At what biaxial strain in the (0001) plane does GaIn5P6 (P3m1) have a volume per atom of 25.1 Å³, within 0.1 Å³? r2SCAN runs in VASP are used to find out. At -2, -1, 0, +1 and +2 % a run is possible, and at no other setting.

A first calculation at 0 % returns 24.8 Å³. So far the result is too low, and stretching a crystal usually gives it more volume. That points to +1 %, which gives 25.2 Å³. Here the search ends, since the result is within the tolerance. For exactly 25.1 Å³, interpolation between runs gives about +0.75 %.